Tuning the band gap of Cs2SnI6 (Fm-3m) through the share of I replaced by Cl

This search targets a band gap of 0.412 eV (within 0.100 eV) for Cs2SnI6 (Fm-3m) by varying the share of I replaced by Cl. All runs use rSCAN in GPAW 26.7.0. The structures used here had been relaxed beforehand with PBE, a different method. Only the settings 0, 33.3, 50, 83.3 and 100 % could be computed, so the answer has to be chosen from among them.

My first run, at 100 %, gives 3.093 eV. I began at an extreme of the setting range and obtained a value above the target. That left settings on one side only, and I continued with 50 %, which yielded 1.099 eV.

A linear estimate from the last two points gives about 33 %. I therefore run at 33.3 %, the nearest available setting, and get 0.863 eV. A straight line through the last two runs reaches the target at about 1 %. The nearest available setting is 0 %, which gives 0.468 eV. This is close enough to 0.412 eV to meet the tolerance, and I stopped there.